Among 15 crystals that contain antimony, a crystal with an effective electron mass of 0.120 mₑ, within 0.010 mₑ, was sought. Candidates were calculated one after another using PBE+D3 in CP2K. The following values of band gap, one per candidate, came from earlier calculations.

| candidate | structure | band gap (eV) |
|---|---|---|
| Bi3SbTe3SeS2 | Cm | 0.509 |
| NaTlSb2Te4 | C2/m | 0.451 |
| AuSbSeS | R3m | 0.459 |
| CaMg2Sb2 | P-3m1 | 0.831 |
| Al3Ga2Sb4As | Imm2 | 0.471 |
| Al3In2Sb4As | Imm2 | 0.425 |
| B3SbAsP | P3m1 | 0.555 |
| SbPF10 | P-1 | 3.550 |
| BiSbSe2Cl2 | P2_1/m | 1.378 |
| NaTlSb2S4 | C2/m | 0.396 |
| K3Sb | P6_3/mmc | 0.442 |
| Al3GaSb4 | I-42m | 0.758 |
| Al7InSb4As2P2 | Cm | 0.695 |
| Al4Sb3P | Pmm2 | 0.617 |
| Al3GaSb2As2 | Pm | 0.382 |

For crystals that contain antimony, earlier results indicated that effective electron mass mostly rose with band gap, with a larger band gap giving a larger effective electron mass. Candidates were chosen accordingly.

The first calculation, for NaTlSb2Te4, gave 0.152 mₑ. To bring the value down toward the target, Al3GaSb2As2 was taken next for its smaller band gap of 0.382 eV. The result was 0.084 mₑ. The result was below the target, so the next candidate had a larger band gap. This was K3Sb (0.442 eV), which gave 0.117 mₑ. The tolerance was met with this crystal, and the search ended.